Which pressure gives GaBP2 (P-4m2) a lattice parameter c of 5.1539 Å, within 0.0030 Å? Calculations with PBE, carried out in CP2K, settle this. Runs can be carried out at 0, 1.5, 3 and 4.5 GPa, and at no other setting.

At 0 GPa, the first calculation gives 5.1899 Å.

The value so far is too high. It is known that pressure usually shortens the lattice parameters. The next run therefore uses 1.5 GPa, which gives 5.1699 Å.

A linear estimate based on the two most recent runs gives about 2.7 GPa. The nearest setting available is 3 GPa, and the result there is 5.1520 Å.

This lies within the tolerance of the target, and the search ends.